Search among crystals of space group R3m for a target band gap

One candidate at a time, the band gap of 15 crystals of space group R3m is calculated with HSE06@PBE in GPAW 26.7.0 until one comes to 3.8 eV, within 0.1 eV. Geometries were taken from a prior relaxation with LDA.

The mean atomic mass of each candidate is already known and is listed below.

<table>
<tr><th>candidate</th><th>mean atomic mass (u)</th></tr>
<tr><td>HfSi3O8</td><td>33</td></tr>
<tr><td>Hf2AgIrSn2</td><td>149</td></tr>
<tr><td>CaPt3PbO8</td><td>74</td></tr>
<tr><td>KNbO3</td><td>36</td></tr>
<tr><td>MgHgSe2</td><td>96</td></tr>
<tr><td>ZnPbS2</td><td>84</td></tr>
<tr><td>ZnCdSe2</td><td>84</td></tr>
<tr><td>MgPbS2</td><td>74</td></tr>
<tr><td>SrCaPt3O8</td><td>65</td></tr>
<tr><td>CdPbS2</td><td>96</td></tr>
<tr><td>CaMgPt3O8</td><td>60</td></tr>
<tr><td>Mg2SeS</td><td>40</td></tr>
<tr><td>ZnCdTe2</td><td>108</td></tr>
<tr><td>MgZnSe2</td><td>62</td></tr>
<tr><td>ZrSnPb2O6</td><td>72</td></tr>
</table>

Trend from earlier results, limited to crystals of space group R3m: higher mean atomic mass, mostly smaller band gap. Candidates are picked accordingly.

The first candidate is ZnPbS2, with a calculated band gap of 1.1 eV. Since the value is below the target, a candidate with a lower mean atomic mass follows: HfSi3O8, at 33 u. Result: 6.2 eV. From the last two points, a linear estimate points to a mean atomic mass of roughly 57 u. CaMgPt3O8, with 60 u, is the nearest candidate left. Its result is 3.2 eV. Too low. The next choice is Mg2SeS, whose mean atomic mass is lower at 40 u. It yields 3.8 eV. This is the crystal sought, and the search ends.